Reaching a target band gap for SiGe3O8 (Cmmm) by adjusting the biaxial strain in the (001) plane

In this example we search for a value of the biaxial strain in the (001) plane. At that value, the band gap of SiGe3O8 (Cmmm) should be 2.012 eV, give or take 0.008 eV. We use PBEsol+D3(BJ) in GPAW for every run. Keep in mind how the structures were prepared. They were relaxed earlier with r2SCAN. Only the following settings can be chosen for a run: 0, +0.5, +1 and +1.5 %.

Our starting point is 0 %. There the calculation gives 2.116 eV. The first run sat at one end of the range of settings, and its result came out too high. That leaves settings on one side only. The next run, at +0.5 %, gives 2.060 eV. Let us use a straight line through the last two results. It suggests about +0.93 %. The closest setting we can run is +1 %. The result there is 2.008 eV. That is what we wanted. The target of 2.012 eV is reached within the tolerance, and the search ends after three runs.